**Adjusting the pressure to set the minimum direct gap of Mg4HfSiO8 (C2/m)**

The aim was to find the pressure that brings the minimum direct gap of Mg4HfSiO8 (C2/m) to 3.62 eV, within a tolerance of 0.01 eV, on the basis of PBE calculations carried out in VASP. Runs can be carried out only at 0, 4, 8, 12 and 16 GPa, with no intermediate settings.

A first calculation at 0 GPa gives a value of 3.43 eV. With the first run placed at one end of the range of settings and its result too low, all remaining candidates lie on a single side. Among them, 8 GPa comes next, and it gives 3.57 eV.

From a straight line through the last two points, the target should lie at roughly 10.9 GPa. The run at 12 GPa, the nearest setting available, yields 3.62 eV. Since this is within the tolerance, the search is complete after three runs.